### Finding the right biaxial strain in the (001) plane for a chosen Fermi velocity in MoSiC (I4mm)

At which biaxial strain in the (001) plane does the Fermi velocity of MoSiC (I4mm) reach 4.22 ×10⁵ m/s, within 0.03 ×10⁵ m/s? Calculations with PBE in SIESTA can answer this. Runs were possible at a fixed set of settings only. These were -1.6, -0.8, 0, +0.8 and +1.6 %.

A first calculation at 0 % gives 4.56 ×10⁵ m/s. The result is above the target. We need a second point to learn the direction. At -1.6 %, we get 4.80 ×10⁵ m/s. Fitting a straight line to the last two runs gives about +2.27 %. So the next run is at +1.6 %. It gives 4.21 ×10⁵ m/s. This is close enough to the target of 4.22 ×10⁵ m/s. The search stops after three runs.